## Finding the biaxial strain in the (010) plane at which CoNiPt2 (Cmmm) reaches a target density

Exercise: at which biaxial strain in the (010) plane does the density of CoNiPt2 (Cmmm) reach 16.49 g/cm³, within 0.01 g/cm³? Calculations with EAM in LAMMPS answer this. The search is restricted to -2, -1, 0, +1 and +2 %, since no other settings can be run.

We begin at 0 % and obtain 16.53 g/cm³. So far the result is too high, and stretching a crystal usually lowers its density. This points to +2 %, which gives 16.45 g/cm³.

The last two runs, joined by a straight line, meet the target at about +1.0 %. At +1 %, the nearest setting, the result is 16.48 g/cm³. This is within the tolerance, and the search stops here, after three runs.